The question is which of these 13 crystals of space group Cm has a density of 3.6 g/cm³, within 0.1 g/cm³. The density is calculated with PBEsol+D3(BJ) in SIESTA, one candidate at a time. Here is the mean atomic mass for all candidates, which was known beforehand.

| candidate | mean atomic mass (u) |
|---|---|
| GaIn4Sb3As2 | 104.41 |
| Ga2SeS | 62.62 |
| AlGaIn4As5P | 80.13 |
| Al3GaIn2N6 | 38.70 |
| GaInH6N2F6 | 20.79 |
| Mg2ZnCdS4 | 44.33 |
| Al2InN3 | 35.13 |
| Mg2ZnCdSe4 | 67.79 |
| Mg6Cd2SeS7 | 42.13 |
| MgZnO2 | 30.42 |
| Cd2Hg6SeS7 | 108.23 |
| AlGa3Sb4 | 90.40 |
| Mg2ZnCdO4 | 36.30 |

Among crystals of space group Cm, a higher mean atomic mass has mostly gone with a higher density in earlier results, so the next candidate is chosen accordingly. Starting with MgZnO2, the calculated density is 4.3 g/cm³. To bring the value down, the next candidate has a lower mean atomic mass: GaInH6N2F6 (20.79 u). The result is 3.6 g/cm³. With this result inside the tolerance, the search is complete after two runs.